**Finding the share of Y replaced by Al that gives Y3InN4 (Pmmm) a chosen maximum zone-centre vibration frequency**

Here the task is to find the share of Y replaced by Al that brings the maximum zone-centre vibration frequency of Y3InN4 (Pmmm) to 619.85 cm⁻¹, with a tolerance of 9.00 cm⁻¹. The runs are done with PBEsol in VASP. My calculations are limited to the following settings: 0, 33.3, 66.7 and 100 %.

Starting at 100 %, I find 725.90 cm⁻¹. My first run used a setting at one end of the range, and the value came out too high. That leaves settings on one side only, so I try 66.7 % next, which gives 698.74 cm⁻¹.

Right direction, too small a step. Moving on to 33.3 %, I find 622.85 cm⁻¹. This is close enough to the target of 619.85 cm⁻¹, and the search ends after three runs.